Calculations with r2SCAN in the unnamed plane-wave code are used to find the biaxial strain in the (001) plane at which NaLiSn4As4 (P2/m) has a volume per atom of 25.449 Å³, to within 0.050 Å³. No settings other than -1.6, -0.8, 0, +0.8 and +1.6 % were considered in the runs.

The first calculation, at 0 %, results in 24.997 Å³. So far the value is too low. +1.6 % is tried next, since stretching a crystal usually gives it more volume. It gives 25.462 Å³. This result lies within the tolerance, so no further runs are made.